**Finding the biaxial strain in the (0001) plane that gives Si3N4 (P31c) the wanted strain normal to the plane**

Our goal here: a strain normal to the plane of −0.80 % for Si3N4 (P31c), within 0.09 %, by choosing the right biaxial strain in the (0001) plane. All runs are done with PET-OMAD-S in UPET. Calculations are limited to this set: -1.5, -0.75, +0.75 and +1.5 %.

Our starting point is −1.5 %, with a result of 0.93 %. The result so far is too high. Since a crystal that is stretched in a plane usually gets thinner across it, the next run uses −0.75 %, which gives 0.45 %.

The linear estimate from the last two runs is about +1.20 %. At +1.5 %, the nearest available setting, we get −0.82 %. That falls within the tolerance, so the search is finished.